This section describes a search among 10 crystals that contain zinc for a longitudinal speed of sound of 6.991 km/s (tolerance 0.100 km/s). Candidates were calculated sequentially with r2SCAN in the unnamed code. Each candidate's volume per atom is already known from earlier calculations, and the values are tabulated as follows.

```
candidate	structure	volume per atom (Å³)
HfZn2Ga	P4/mmm	16.0
ZnAlInO4	Imma	11.1
Mg7Zn	P-6m2	21.2
ZnCd2Co6Si3	Cmmm	11.9
MgZr4ZnO10	Amm2	13.5
MgZnIn4O8	F-43m	12.7
Ti3Zn	Cu3Au type	16.0
Mg2Zn3CdO6	R3	12.4
Mg2ZnHg3O6	C2/m	13.4
ZnCd5SeS5	P31m	24.9
```

Previous results for crystals that contain zinc show a general tendency for the longitudinal speed of sound to be lower when the volume per atom is larger, and candidates were chosen with this in mind.

The first calculation, for HfZn2Ga, yields a longitudinal speed of sound of 4.715 km/s.

This is too low, so a crystal with a smaller volume per atom was chosen next: ZnAlInO4, with a volume per atom of 11.1 Å³. It gives 7.013 km/s.

Its value matches the target of 6.991 km/s within the tolerance, so this is the crystal being looked for.